For GeSnSb2Te5 (Cm), the goal is a mean nearest-neighbour distance of 2.9087 Å within 0.0100 Å, and MACE-MPA-0 calculations in MACE 0.3.16 are used to find the share of Te replaced by Se that achieves it. Only the settings 0, 40, 60, 80 and 100 % were available for the calculations, and any answer must be drawn from them.

A first calculation at 80 % gives 2.7060 Å. The value is too low. Because one run cannot indicate the direction, a second one at 40 % is needed, and it gives 2.8101 Å. From the last two runs, a linear estimate puts the target at roughly 2 %. At 0 %, the closest setting available, the result is 2.9122 Å. The result falls within the tolerance, which ends the search after three runs.